# Effect of shear strain between [110] and [001] on the minimum direct gap of AlSb (zinc blende)

This search finds the shear strain between [110] and [001] that brings the minimum direct gap of AlSb (zinc blende) to 2.478 eV, with a tolerance of 0.008 eV. All runs were done with G0W0@r2SCAN in VASP. Before these calculations, all structures had been relaxed with HSE06. For this question, the choice is limited to 0, +0.75, +1.5 and +2.25 %, since those are the only settings at which runs are possible.

The first run, at +2.25 %, gives 2.419 eV. We began at the edge of the range of settings, and the value fell short. The search can only continue on the remaining side, and the next candidate is +0.75 %, giving 2.501 eV. A linear estimate from the last two runs puts the target near +1.17 %. We run at +1.5 %, the closest available setting, and get 2.462 eV. Between the neighbouring settings +0.75 % and +1.5 % the result passes through the target of 2.478 eV, but neither setting lands inside the tolerance. The best available is +1.5 %, giving 2.462 eV. A straight-line estimate places the crossing near +1.19 %.